# Volume per atom of InPd (CsCl type) as a function of pressure

Sought here is the pressure at which InPd (CsCl type) attains a volume per atom of 17.2 Å³, within 0.1 Å³, as calculated with PET-MAD-S 1.6 in UPET. Calculations can only be run at 0, 2.5, 5, 7.5 and 10 GPa.

The first run, at 5 GPa, gives 16.9 Å³.

Because pressure lowers the volume per atom, a value that is too low calls for a move toward 2.5 GPa. The run there gives 17.2 Å³.

With 17.2 Å³ at 2.5 GPa, the target of 17.2 Å³ is met after two runs.